### Search for a chosen Debye temperature among crystals of three elements

A Debye temperature of 295 K, within 20 K, is sought among 9 crystals of three elements. Candidates are calculated one after another with r2SCAN in VASP. The table below gives the known mean atomic mass of every candidate.

```
candidate                  mean atomic mass (u)
Al2InSb3 (P3m1)                              89
SrPt2O6 (P-31m)                              64
BaSrPb4 (P2/m)                              176
Al4PN3 (P-43m)                               23
BaSiO3 (cubic perovskite)                    43
Ga2InAs3 (I-4m2)                             80
Al3InP4 (P-43m)                              40
Cs2SnI6 (Fm-3m)                             127
MgSnN2 (R3m)                                 43
```

Among crystals of three elements, a higher mean atomic mass mostly goes with a lower Debye temperature, according to earlier results. The search made use of this. The search begins with Al4PN3, which gives 811 K. This exceeds the target. Cs2SnI6 is chosen next, since its mean atomic mass of 127 u is higher. The result is 101 K. From the last two results, a linear estimate gives a mean atomic mass of about 99 u. The next candidate is Al2InSb3, with 89 u. It gives 259 K. By a linear estimate, the target lies at a mean atomic mass of about 80 u. The nearest candidate left is Ga2InAs3 (80 u). It gives 302 K. This is the crystal that was looked for. No further crystals were checked.